The question was what pressure brings the maximum zone-centre phonon frequency without LO shift of SiGe (P3m1) to 504.4 cm⁻¹, give or take 1.0 cm⁻¹. I searched for the answer with PET-MAD-S 1.6 in UPET. Runs are possible only at 0, 1, 2, 3 and 4 GPa.

I started at 0 GPa and got 485.2 cm⁻¹. The value from my first run was too low, and that run had used the last setting available in that direction. That left one side only, so I tried 1 GPa and got 491.8 cm⁻¹. A straight line through the last two runs reaches the target at about 2.9 GPa. The nearest setting I could use was 3 GPa, and it gave 504.6 cm⁻¹. This meets the target of 504.4 cm⁻¹ within the tolerance, and I ended the search after three runs.